The aim of this search is to find the biaxial strain in the (0001) plane at which the mean nearest-neighbour distance of WMoN2 (P6_3/mmc) reaches 2.1937 Å, within 0.0010 Å. Each run is a PBE calculation in SIESTA. Runs are available only at the following settings: -1.6, -0.8, 0, +0.8 and +1.6 %.

The search starts at -0.8 %, where the result is 2.1754 Å. So far the value is too low. It is known that stretching a crystal usually moves its atoms apart, and this points to +0.8 % as the next setting. The run there returns 2.1878 Å. A linear estimate from the last two results places the target near +1.56 %. The next run is therefore at +1.6 %, the closest setting available, and it gives 2.1943 Å. With this result inside the tolerance, the workflow stops, having used three runs in total.